One at a time, 8 crystals of space group P1 are calculated with PBEsol in CP2K 2026.2 until one has a density of 3.4 g/cm³, within 0.1 g/cm³.

The mean atomic mass of each candidate is already known:

```
candidate    mean atomic mass (u)
AlGaAsN                        46
Ga7Sb3As2P2                    76
SiGe2SnO8                      35
Si3GeN4O2                      24
Cd2SiGeAsP3                    62
ZrSiGeSnO8                     37
Ba4Si3GeO12                    45
BiSbAsPO10                     43
```

The choice is guided by earlier results for crystals of space group P1: where the mean atomic mass is higher, the density is mostly higher as well. The first result, for Cd2SiGeAsP3, is 4.5 g/cm³. The value is too high, so BiSbAsPO10 is tried next for its lower mean atomic mass of 43 u. It gives 5.0 g/cm³. The result for BiSbAsPO10 moved away from the target, against the rule of thumb, so the mean atomic mass is not all that counts. The search goes on. A lower mean atomic mass should lower the result, so Si3GeN4O2 (24 u) follows and gives 3.2 g/cm³. Too low. Moving to a higher mean atomic mass, the next candidate is SiGe2SnO8 (35 u), which yields 3.4 g/cm³. This is the crystal that was looked for, and the search ends.